The band gap of AgCl (rock salt) should come to 0.89 eV (tolerance 0.01 eV). The biaxial strain in the (111) plane is varied, and each setting is calculated with PBE in VASP. The available settings are -3, -2, -1 and 0 %, and no others can be run.

Beginning with -3 %, the value comes out at 0.84 eV.

First run used the outermost setting, and the value was too low. That leaves settings on one side only. Next: -1 %, which gives 0.89 eV. Target reached, and the search ends after two runs.